Which of 10 crystals of two elements has a density of 5.31 g/cm³, within 0.40 g/cm³? We calculate the density with PBE in the unnamed plane-wave code, one candidate after another. The table below lists the known mean atomic mass of every candidate.

```
candidate  structure  mean atomic mass (u)
Hg2O            Pnnm                139.06
NaBr       rock salt                 51.45
InW4           Pm-3m                170.04
MgS        rock salt                 28.18
Ga3As          P-6m2                 71.02
Ta2H3         P4/mbm                 72.98
Hf5Te         P4/mmm                170.01
CrC5           P-3m1                 18.68
MoSi2         I4/mmm                 50.71
GeCl2           P6mm                 47.84
```

Earlier results establish a rule that holds for crystals of two elements: the mean atomic mass and the density mostly rise together. This rule steers the search. The search starts at MgS, whose density is 2.62 g/cm³. We continue with Ga3As, whose mean atomic mass is higher at 71.02 u, because the last result is too low. This yields 3.95 g/cm³. Since the result is too low, the next candidate has a higher mean atomic mass. We choose Ta2H3 (72.98 u) and obtain 12.77 g/cm³. None of the untried candidates has a mean atomic mass between 71.02 u and 72.98 u, the range in which the results so far and the search rule place the wanted crystal. The search therefore ends after three runs without finding it. The closest value belongs to Ga3As, at 3.95 g/cm³.